## Determination of the biaxial strain in the (100) plane at which HfTiC2 (C2/m) attains a specified density

This entry determines, by calculations with PET-OMAD-S in UPET 0.3.1, the biaxial strain in the (100) plane that brings the density of HfTiC2 (C2/m) to 9.049 g/cm³ within 0.020 g/cm³. The settings open to calculation are restricted to 0, +1.2, +2.4 and +3.6 %.

The first calculation, at 0 %, yields 9.338 g/cm³.

The last value was too high, and stretching a crystal usually lowers its density. Accordingly, +1.2 % is tried next and yields 9.193 g/cm³.

From the last two runs, a linear estimate puts the target at about +2.4 %. At +2.4 %, the nearest setting to this, the result is 9.042 g/cm³.

The result meets the target within the tolerance, and the search stops here, after three runs.